Among 14 crystals of space group I4/mmm, one is to be found whose density equals 6.8 g/cm³ within a tolerance of 0.3 g/cm³. The candidates are calculated one after another, with PBEsol+D4 in VASP. The search is guided by the mean atomic mass, which is known for each candidate and given in the table below.

| candidate | mean atomic mass (u) |
|---|---|
| In | 114.8 |
| MoSi2 | 50.7 |
| Sb | 121.8 |
| Ga | 69.7 |
| TiAl3 | 32.2 |
| HgTe | 164.1 |
| Cu | 63.5 |
| Cd3Se | 104.1 |
| WSi2 | 80.0 |
| CuSn3 | 104.9 |
| Sn | 118.7 |
| Mg3Te | 50.1 |
| Al2Cu | 39.2 |
| Ba2Os | 155.0 |

Earlier results for crystals of space group I4/mmm show a tendency for a higher mean atomic mass to go with a higher density, and this tendency guides the search.

The search is begun with Sb, for which 7.9 g/cm³ is obtained.

As the result is too high, Cd3Se is taken next, its mean atomic mass of 104.1 u being lower. The calculation gives 7.7 g/cm³.

A value above the target calls for a crystal with a lower mean atomic mass. The choice falls on Ga (69.7 u), which yields 6.9 g/cm³.

The search is concluded here, as this crystal gives the required value.